Target band gap of Mo2Se3S (single layer): scan over strain along a shortest lattice vector under uniaxial stress

We searched for the strain along a shortest lattice vector under uniaxial stress that brought the band gap of Mo2Se3S (single layer) to 1.354 eV, within 0.010 eV, using RPBE calculations in VASP 6.6.1. The available settings were 0, +1, +2 and +4 %, and no runs were made at other values.

We started at +4 %, which gave 1.208 eV.

The first result, obtained at the end of the available range, was too low. Only one direction was left to search, and +1 % was tried next. It gave 1.387 eV.

Drawing a straight line through the last two results gave about +1.6 % for the target. The run at +2 %, the nearest possible setting, gave 1.350 eV.

The value fell within the tolerance around the target of 1.354 eV, which ended the search.